This search looks for the share of Co replaced by Pt that brings the mean nearest-neighbour distance of CoNiPd2 (R3m) to 2.58 Å (tolerance 0.01 Å). Calculations use PBEsol in the unnamed plane-wave code. The available settings are limited to 0, 25, 50, 75 and 100 %, and the answer must be sought among these.

Run 1 at 50 % gives 2.56 Å. Below target. A second run at 75 % should show the direction. It gives 2.58 Å. Close enough to 2.58 Å, so we're done.